Which of 10 crystals that contain nickel has a density of 7.130 g/cm³, within 0.300 g/cm³? To find out, I calculated the density with PBE in Quantum ESPRESSO 7.5 for one candidate after another.

For all candidates the mean atomic mass was known beforehand, as listed here.

| candidate | mean atomic mass (u) |
|---|---|
| BeNiCu2 (P4/mmm) | 49 |
| Al3NiAg (R3m) | 50 |
| NiBi2 (C2/m) | 159 |
| FeNi3PdPt3 (P-4m2) | 115 |
| Ni2SiGe (Pmc2_1) | 55 |
| Ni2Pt3 (P-3m1) | 141 |
| Fe2Co3Ni5 (P4/mmm) | 58 |
| NiCu (WC type) | 61 |
| NiC (rock salt) | 35 |
| Mn2CoNi (P2/m) | 57 |

Earlier results show that, among crystals that contain nickel, a higher mean atomic mass mostly goes with a higher density. This guided which candidate I tried next. The first candidate was Al3NiAg. Its density came out as 5.344 g/cm³. The value lies below the target, so I went on to NiCu, whose mean atomic mass is higher (61 u). It gave 8.964 g/cm³. The last two results place the target at a mean atomic mass of about 55 u on a straight line. Nearest among the remaining crystals is Ni2SiGe (55 u), which gave 6.979 g/cm³. This crystal is the one I was looking for, so the search ends here.